The question is which of 12 crystals of space group I-4m2 that contain arsenic has a band gap of 0.73 eV, within 0.07 eV. The band gap is calculated with PBE0 in VASP, one candidate at a time. The calculations used structures relaxed earlier with PBEsol. For each candidate, the mean atomic mass is already known. It is given below.

| candidate | mean atomic mass (u) |
|---|---|
| AlGa4SbAs4 | 73 |
| Y2VAsO8 | 36 |
| In3AsP2 | 80 |
| AlGa4As4P | 64 |
| Ga5SbAs2P2 | 68 |
| Al3SbAs2 | 59 |
| Ga3SbAs2 | 80 |
| In3SbAs2 | 103 |
| AlB2As3 | 46 |
| GaIn2As3 | 87 |
| AlGa4As4N | 62 |
| Al3AsP2 | 36 |

Earlier results cover crystals of space group I-4m2 that contain arsenic. Within this group, the band gap is mostly smaller when the mean atomic mass is higher. This trend guides the next choice.

AlGa4As4P is calculated first. It gives 2.35 eV. Since the value is too high, GaIn2As3 follows. Its mean atomic mass of 87 u is higher. The calculation gives 1.15 eV. Linear estimate: mean atomic mass of about 95 u. Nearest remaining candidate: In3SbAs2, at 103 u. Result: 0.75 eV. This crystal is the one sought. The search ends after three runs.